Finding the strain along [1-100] under uniaxial stress that gives Ga4TeSe3 (P6_3mc) a chosen minimum direct gap

Task: find the strain along [1-100] under uniaxial stress that brings the minimum direct gap of Ga4TeSe3 (P6_3mc) to 0.27 eV. The result may deviate by 0.01 eV. We compute with optB88-vdW in VASP 6.6.1. A separate relaxation with rev-vdW-DF2 gave the crystal structures. Only the following settings can be computed: 0, +0.5, +1 and +1.5 %.

The first run is at 0 %. It gives 0.38 eV. An extreme setting was tried first. The value there is too high. Only one direction is left open. Setting +1 % is run next. It yields 0.31 eV. A straight line through the last two runs reaches the target at about +1.57 %. The nearest available setting is +1.5 %. It gives 0.27 eV. The result is close enough to 0.27 eV. No further run is needed.